# Screening crystals that contain nitrogen by band gap

Among 10 crystals that contain nitrogen, we seek one whose band gap is 4.429 eV within 0.100 eV, calculating candidates one by one with G0W0@PBE in VASP 6.6.1. All structures had been relaxed beforehand at the PBE level. For each candidate, the mean atomic mass is available beforehand, as shown below.

| candidate | structure | mean atomic mass (u) |
|---|---|---|
| Ga3AlN4 | Cm | 36.52 |
| Ca2NF | P-3m1 | 28.29 |
| Sc2AlGaN4 | Cm | 30.33 |
| YAl3N4 | Cmmm | 28.23 |
| KH2N | P2_1/m | 13.78 |
| Sc3GaIn2N6 | R3 | 43.19 |
| YInN2 | P3m1 | 57.94 |
| Sc3GaN4 | Cmmm | 32.58 |
| TiSiN2O | P2_1 | 23.99 |
| Ga2InBN4 | Pm | 40.14 |

Among crystals that contain nitrogen, a higher mean atomic mass has generally gone together with a smaller band gap in earlier results. The search makes use of this.

Starting with Sc2AlGaN4, one obtains a band gap of 2.153 eV. The next candidate, KH2N, has a lower mean atomic mass, namely 13.78 u, since the last result was too low. Its value is 4.373 eV. The result agrees with the target of 4.429 eV to within the tolerance, so this crystal is the one required.